# Tuning the minimum direct gap of InHO2 (Pmn2_1) by biaxial strain in the (001) plane

For InHO2 (Pmn2_1), the biaxial strain in the (001) plane that gives a minimum direct gap of 1.83 eV, within 0.01 eV, is sought with PBEsol calculations in GPAW. Before these calculations, each structure was relaxed with PBE. Only the settings -3.6, -2.4, -1.2 and 0 % are available for runs.

At 0 %, the result is 1.68 eV.

The first run sat at the edge of the settings and fell short. Only one side is left to try. -2.4 % comes next and yields 1.81 eV.

Going further in the same direction, to -3.6 %, gives 1.83 eV.

This is within tolerance of the target, 1.83 eV, and the search ends after three runs.

The table below lists each run in the order it was made.

| strain (%) | minimum direct gap (eV) |
|---|---|
| 0 | 1.68 |
| -2.4 | 1.81 |
| -3.6 | 1.83 |